## Selection by band gap among crystals of space group I4/mmm that contain oxygen

Target: a band gap of 1.6 eV within 0.1 eV, among 8 crystals of space group I4/mmm that contain oxygen. Each candidate is calculated in turn with HSE06 in the unnamed code.

The table gives the mean atomic mass, already known, for every candidate.

| candidate | mean atomic mass (u) |
|---|---|
| Sr2ZnCu2S2O2 | 52 |
| La2YO2 | 80 |
| SiPb2O4 | 72 |
| Bi2SeO2 | 106 |
| Bi2TeO2 | 116 |
| BaO2 | 56 |
| Ba2IrO4 | 76 |
| SrO2 | 40 |

Among crystals of space group I4/mmm that contain oxygen, those with a higher mean atomic mass have mostly had a smaller band gap in earlier results, and the choice of candidates follows this.

1. First candidate: SrO2, giving 4.6 eV.
2. Too high. Next is La2YO2, whose mean atomic mass is higher at 80 u, giving 0.0 eV.
3. A linear estimate from the last two results places the target near a mean atomic mass of 66 u. The closest remaining candidate is SiPb2O4, at 72 u, giving 2.1 eV.
4. A straight line through the last two points calls for a mean atomic mass of about 74 u. Ba2IrO4, whose mean atomic mass is 76 u, comes nearest and gives 0.0 eV.

Mean atomic mass of the wanted crystal, as inferred from the results and the search rule: between 72 u and 76 u. No untried candidate lies in this range, so the search stops here. The closest value, 2.1 eV, belongs to SiPb2O4.